Question: at which biaxial strain in the (10-10) plane does the mean nearest-neighbour distance of WMo (R3) reach 2.5904 Å, within 0.0020 Å? Calculations with MACE-MPA-0 in MACE 0.3.16 answer it. Only the settings -3.6, -2.4, -1.2 and 0 % are available for runs.

At -3.6 % the first run gives 2.5518 Å. The result so far is too low. As stretching a crystal usually moves its atoms apart, the search moves to -2.4 %, which yields 2.5632 Å. A linear estimate from the last two runs gives about +0.5 %. The next run uses the nearest setting, 0 %, and gives 2.5899 Å. This lies within the tolerance of the target, so no further run is needed. Total: three runs.